Target band gap among crystals that contain fluorine

The aim is to find which of 13 crystals that contain fluorine has a band gap of 2.44 eV, within 0.20 eV. The band gap is calculated with rev-vdW-DF2 in Quantum ESPRESSO, one candidate at a time. The table lists the formation energy of the candidates, taken from earlier calculations.

```
candidate            formation energy (eV/atom)
ScAuH2F2 (R3m)                            -1.52
SrSnF4 (P4/nmm)                           -3.22
HgF (wurtzite)                            -0.95
NaScH2F2 (R3m)                            -1.97
BeGeF4 (Pnma)                             -2.75
Li2MgCdF6 (P4/mmm)                        -2.69
HgF (zinc blende)                         -0.87
TlSbPF (R3m)                              -0.78
Na4SrTe2F2 (P4/mmm)                       -1.67
BaGeF4 (P4/nmm)                           -3.10
Ge2NF (Aem2)                              -0.44
SiSnSe2F2 (Pmn2_1)                        -1.31
CaPbF4 (P4/nmm)                           -3.05
```

In crystals that contain fluorine, earlier results link a higher formation energy mostly to a smaller band gap. This trend guides which candidate comes next.

First, BeGeF4 is calculated: 5.27 eV.

Too high, so we move to a higher formation energy: SiSnSe2F2, with -1.31 eV/atom, gives 1.17 eV.

Linear estimation from the last two results suggests a formation energy near -1.76 eV/atom. Among the remaining crystals, Na4SrTe2F2 with -1.67 eV/atom is closest and gives 0.49 eV.

Against the rule of thumb, Na4SrTe2F2 moved the result away from the target. The formation energy is not all that counts, and the search goes on. Since the value falls short of the target, Li2MgCdF6 follows, with a lower formation energy (-2.69 eV/atom) and a result of 2.39 eV.

With the target of 2.44 eV met within tolerance, this crystal ends the search. In total, four runs were made.